Goal: among 9 films that contain gallium, find one whose minimum direct gap is 2.148 eV within 0.080 eV. Calculations use r2SCAN in the unnamed plane-wave code, one crystal at a time.

Earlier calculations provide the following values of mean nearest-neighbour distance for the candidates.

| candidate | crystal structure | film | mean nearest-neighbour distance (Å) |
|---|---|---|---|
| Al4GaP5(100) | Imm2 | 3.9 Å | 2.280 |
| Ga4CdBi4S(010) | R3m | 8.9 Å | 2.625 |
| AlGa3As2P2(010) | Cm | 7.9 Å | 2.359 |
| AlGaTeO6(100) | P-42_1m | 4.6 Å | 1.800 |
| GaAlN2(11-20) | R3m | 6.3 Å | 1.838 |
| Al2Ga2GeO8(001) | C2/m | 15.2 Å | 1.818 |
| TaGaO4(010) | P2/c | 16.7 Å | 1.904 |
| Ga3Sb2P(010) | Imm2 | 12.5 Å | 2.458 |
| Ga2In3As3P2(11-20) | R3m | 4.1 Å | 2.424 |

For films that contain gallium, those with a larger mean nearest-neighbour distance mostly have a smaller minimum direct gap. We use this to choose the next candidate.

We start with Al4GaP5(100), which gives 2.655 eV.

Too high. Next is Ga2In3As3P2(11-20), whose mean nearest-neighbour distance is larger, at 2.424 Å. The result is 2.180 eV.

That is the crystal we were after. The search ends.